This search looks for the biaxial strain in the (001) plane that brings the mean nearest-neighbour distance of Fe6CoPt (P4/mmm) to 2.468 Å, to within 0.001 Å, using PBEsol calculations in VASP. The workflow accepts 0, +1, +2 and +3 % as settings and no others.

The search starts at +3 %, where the result is 2.484 Å. The current value is too high. Since stretching a crystal usually moves its atoms apart, the next run uses +2 %, which gives 2.475 Å. The last two runs define a straight line that meets the target at about +1.2 %. The nearest possible setting, +1 %, yields 2.468 Å. The result matches the target 2.468 Å within the tolerance, so no further runs are needed.

The following table records every run in the sequence in which it was carried out.

```
strain (%),mean nearest-neighbour distance (Å)
3,2.484
2,2.475
1,2.468
```